This search looked for a crystal among 12 crystals of space group P4/mmm that contain sulfur whose shear modulus was 38.61 GPa to within 2.00 GPa. Each candidate was calculated separately with PBEsol in GPAW.

Earlier calculations had already given volume per atom for every candidate. These values are listed below.

| candidate | volume per atom (Å³) |
|---|---|
| Sr2SeS | 28.3 |
| TaSF2 | 19.2 |
| CaHfSO2 | 16.8 |
| PbSnS2 | 24.7 |
| AlPbS2F | 17.2 |
| Ge4Se3S | 20.8 |
| BaAlS2F | 18.7 |
| Ge2SeS | 20.3 |
| BaTiSO2 | 15.9 |
| CdPtS2 | 17.3 |
| GaCuS2 | 15.4 |
| MgPbS2 | 22.2 |

For crystals of space group P4/mmm that contain sulfur, earlier results indicated that shear modulus mostly fell as volume per atom rose, with a larger volume per atom giving a lower shear modulus. Candidates were chosen accordingly.

For the first candidate, Sr2SeS, the calculated shear modulus was 31.72 GPa. The result was below the target, so the next candidate had a smaller volume per atom. This was PbSnS2 (24.7 Å³), which gave 32.42 GPa. Since the last result fell short of the target, MgPbS2 was tried next, as its volume per atom of 22.2 Å³ was smaller. It gave 37.39 GPa. This crystal met the tolerance, and the search ended with it. In total, three runs were made.